Goal: among 12 crystals that contain antimony, find one with a Young's modulus of 50 GPa (tolerance 6 GPa). Each candidate is calculated separately in SevenNet 0.13.0 at the SevenNet-0 level. From previous calculations, the mean nearest-neighbour distance of each candidate is listed below.

| candidate | structure | mean nearest-neighbour distance (Å) |
|---|---|---|
| Nb3Sb | Pm-3n | 2.735 |
| Ba3CdSb2O9 | P-3m1 | 2.212 |
| BSbO4 | P3_121 | 1.554 |
| AlInBiSb | R3m | 2.769 |
| Os2Sb2O7 | Fd-3m | 2.067 |
| Li3Sb | Fm-3m | 2.834 |
| GaIn4Sb3As2 | Cm | 2.690 |
| CuAgSi4Sb6 | Cm | 2.609 |
| KNaSb2O6 | R3 | 2.109 |
| Al2Ga2Sb3As | Cm | 2.586 |
| Al4SbAs3 | P-43m | 2.515 |
| AlGaSbP | Pmm2 | 2.469 |

Among crystals that contain antimony, a larger mean nearest-neighbour distance mostly goes with a lower Young's modulus, according to earlier results. The choice follows this.

Run 1 is Li3Sb. Result: 40 GPa. The result lies below the target. The next candidate therefore has a smaller mean nearest-neighbour distance: AlInBiSb, at 2.769 Å, which gives 31 GPa. The result for AlInBiSb moved away from the target, against the rule of thumb. So the mean nearest-neighbour distance is not all that counts. To bring the value up, GaIn4Sb3As2 is chosen (mean nearest-neighbour distance 2.690 Å, smaller). Result: 37 GPa. Linear estimate: target at a mean nearest-neighbour distance near 2.519 Å. Of the remaining candidates, Al4SbAs3 at 2.515 Å comes closest. Result: 69 GPa. The last two results, joined by a straight line, point to a mean nearest-neighbour distance of about 2.619 Å. Taking CuAgSi4Sb6, at 2.609 Å, gives 28 GPa. Drawing a straight line through the two latest points gives a mean nearest-neighbour distance of roughly 2.559 Å. Al2Ga2Sb3As, with 2.586 Å, is nearest and yields 50 GPa. That matches. Search done after six runs.